For SiGe (zinc blende), the biaxial strain in the (001) plane was sought at which the maximum zone-centre phonon frequency without LO shift equals 468.46 cm⁻¹ to within 1.00 cm⁻¹, using LAMMPS 22 Jul 2025 with Tersoff. Calculations are available only at -2.4, -1.6, -0.8 and 0 %.

At 0 %, the first calculation yielded 446.55 cm⁻¹. The first run was made at the extreme end of the available settings, and its result was too low. Only settings on one side therefore remain, and −0.8 % was taken next. It gave 454.17 cm⁻¹.

From a straight line through the last two points, the target is expected at approximately −2.30 %, so the nearest available setting, −2.4 %, was used next, giving 468.37 cm⁻¹. With 468.37 cm⁻¹ at −2.4 %, the target is met, and the search ends after three runs.